Our goal was a lattice parameter a of 4.572 Å, within 0.010 Å, for TiO2 (P4_2/mnm). The question was which share of Ti replaced by Si gave this, and we found out by calculation with rigid-ion Morse in LAMMPS. We restricted ourselves to 0, 25, 50, 75 and 100 %, because no calculations could be carried out at any other setting.

At 25 %, the first calculation gave 4.503 Å. The result was too low. With only one point we could not know which way to go, so a second run at 75 % followed. It gave 4.350 Å. A straight line through the last two runs reached the target at about 2 %. The nearest setting available was 0 %, which gave 4.572 Å. That result fell within the tolerance of the target, and we ended the search after three runs.